This section determines, by calculation with PW91 in FLEUR MaX-R8.1, the biaxial strain in the (0001) plane that gives CdCl2 (R-3m) a minimum direct gap of 3.366 eV to within 0.020 eV. The crystal structures had previously been relaxed with PBE+D3(BJ). At settings other than 0, +1, +2 and +3 %, no runs could be done.

The calculation at 0 % serves as a starting point and gives 3.606 eV. The value from the first run is too high, and that run used the extreme setting. Accordingly, the search continues on the one remaining side with +1 %, which gives 3.488 eV.

By a linear estimate based on the last two runs, the target lies at about +2.0 %. The next run is therefore at +2 %, with the result 3.369 eV. Since this value satisfies the tolerance, the search terminates after three runs.